Search over pressure for HfSnO4 (P-4m2): the density should come to 9.30 g/cm³ within 0.04 g/cm³. Calculations: PBEsol, VASP. The available settings are 0, 5, 10, 15 and 20 GPa, and no runs can be made at other values.

Starting at 15 GPa, the result is 9.58 g/cm³. So far the result is too high. Because pressure raises the density, the search moves to 5 GPa. The result there is 9.18 g/cm³.

The last two points put the target near 8.0 GPa on a straight line. Run at 10 GPa, the nearest available, gives 9.39 g/cm³. Neither 5 GPa nor 10 GPa gives a result within the tolerance, although the target of 9.30 g/cm³ lies between them and no setting lies between the two. The nearer result comes from 10 GPa: 9.39 g/cm³. Interpolating linearly gives roughly 7.9 GPa for the setting that would hit the target.